Finding a chosen minimum direct gap among crystals that contain gallium

The target is a minimum direct gap of 3.678 eV, within 0.200 eV. There are 11 crystals that contain gallium to choose from. Candidates are calculated one by one, using HSE06@PBE in GPAW. A separate method was used for the structures. They were relaxed with LDA first. Each candidate comes with a known mean atomic mass. The values are listed here.

| candidate | structure | mean atomic mass (u) |
|---|---|---|
| Ga2Se3 | Cc | 75.3 |
| Ga2AsP | P-4m2 | 61.3 |
| Lu2AlGaO6 | C2/m | 54.3 |
| Ga2O3 | C2/m | 37.5 |
| Ga2CdS4 | I-4 | 54.3 |
| Ga4Sb2AsP | I-4 | 78.5 |
| AlGaIn2O6 | Cm | 42.2 |
| GaAlSb2 | P3m1 | 85.1 |
| GaN | wurtzite | 41.9 |
| GaPO4 | C222_1 | 27.4 |
| GaAlAs2 | Pmc2_1 | 61.6 |

The choice is guided by earlier results. In crystals that contain gallium, the mean atomic mass and the minimum direct gap mostly move in opposite directions. A higher mean atomic mass points to a smaller minimum direct gap.

Start with GaAlSb2. The calculation gives 0.835 eV. That is too low. So the next crystal should have a lower mean atomic mass. The choice is Ga2CdS4, with a mean atomic mass of 54.3 u. It gives 3.394 eV. This lies below the target. A lower mean atomic mass should help. AlGaIn2O6 is taken next, with a mean atomic mass of 42.2 u. The result is 3.619 eV. This is the crystal we were looking for.